We search 9 crystals of space group R-3m that contain iodine for a formation energy of -0.56 eV/atom within 0.05 eV/atom. The formation energy of each candidate is calculated separately with r2SCAN in VASP.

Previous calculations give the mean nearest-neighbour distance of all candidates. They are shown in the following table.

| candidate | mean nearest-neighbour distance (Å) |
|---|---|
| Ca2PI | 2.991 |
| KICl2 | 2.781 |
| KNaI2 | 3.333 |
| Cu2H3IO3 | 1.369 |
| Li4IN | 2.159 |
| Pb2IN | 2.824 |
| Sr2IN | 2.865 |
| RbICl2 | 2.810 |
| CsICl2 | 2.833 |

Among crystals of space group R-3m that contain iodine, a larger mean nearest-neighbour distance mostly goes with a lower formation energy. This is known from earlier results. We use it to choose the next candidate.

1. The first candidate is Pb2IN, with a formation energy of 0.05 eV/atom.
2. Since the value is too high, KNaI2 is taken next for its larger mean nearest-neighbour distance of 3.333 Å. The result is -1.70 eV/atom.
3. Drawing a straight line through the last two results gives a mean nearest-neighbour distance near 3.001 Å. Ca2PI, with a mean nearest-neighbour distance of 2.991 Å, is the nearest candidate left and yields -1.69 eV/atom.
4. Too low a result calls for a smaller mean nearest-neighbour distance. The candidate CsICl2, at 2.833 Å, gives -1.37 eV/atom.

By the search rule and the results so far, the wanted crystal should have a mean nearest-neighbour distance from 2.824 Å to 2.833 Å. Among the untried candidates, none has a mean nearest-neighbour distance in this range. The search therefore ends here. The closest result is 0.05 eV/atom, obtained for Pb2IN.